An elastic constant C11 of 133 GPa, within 20 GPa, is wanted from one of 13 crystals of three elements. Calculations with PET-MAD-S 1.6 in UPET 0.3.1 test the candidates one after another.

Each candidate's mean nearest-neighbour distance, taken from earlier calculations:

| candidate | structure | mean nearest-neighbour distance (Å) |
|---|---|---|
| GaInN2 | P3m1 | 1.995 |
| Al3Pd4Pb | R3 | 2.579 |
| Ga5As4P | R3m | 2.425 |
| Y4As2Te3 | P-43m | 2.932 |
| BaAsH | R3m | 1.989 |
| HfTi2C3 | I4/mmm | 2.161 |
| LiIn2Ag | F-43m | 2.968 |
| In5As4P | R3m | 2.615 |
| Cd5Te4Se | I-4 | 2.756 |
| K6BiSb | P-6m2 | 3.565 |
| WMo3N4 | P-3m1 | 2.167 |
| Ge4SeS3 | R-3m | 2.728 |
| Si4SnC3 | P3m1 | 1.950 |

Earlier results for crystals of three elements link the two properties: a larger mean nearest-neighbour distance usually means a lower elastic constant C11. We use this to choose.

1. The first candidate is LiIn2Ag. Its elastic constant C11 comes out as 38 GPa.
2. The result falls short of the target, so a smaller mean nearest-neighbour distance is needed. In5As4P has 2.615 Å and gives 96 GPa.
3. Assuming a straight line through the last two results, the target lies at a mean nearest-neighbour distance of about 2.390 Å. We pick Ga5As4P, whose mean nearest-neighbour distance of 2.425 Å is closest, and get 129 GPa.

This is the crystal we looked for.